We look for the biaxial strain in the (001) plane that brings the density of Ba2SnO4 (I4/mmm) to 6.361 g/cm³, to within 0.020 g/cm³, calculating with rigid-ion Morse in LAMMPS 22 Jul 2025. The settings available for the runs were -1.5, 0, +1.5 and +3 %, and no others.

The search begins at 0 %, with a result of 6.631 g/cm³.

The value so far is too high. Since stretching a crystal usually lowers its density, the next setting should lie on the side that corrects this, so we try +3 %, which gives 6.362 g/cm³. The result is within the tolerance, so the search is complete after two runs in total.